This search looks for the biaxial strain in the (110) plane that gives BAsO4 (I-4) a volume per atom of 11.39 Å³, with a tolerance of 0.02 Å³. All runs use LDA in CP2K 2026.2. The available settings are limited to 0, +1, +2 and +3 %.

At 0 %, the first result is 10.98 Å³.
It is known that stretching a crystal usually gives it more volume. The value so far being too low, +1 % was chosen next and gave 11.12 Å³.
A linear estimate from the last two results puts the target near +2.9 %. The closest setting is +3 %, which gives 11.40 Å³.
The value is close enough to the target, so no further run is needed. The search took three runs.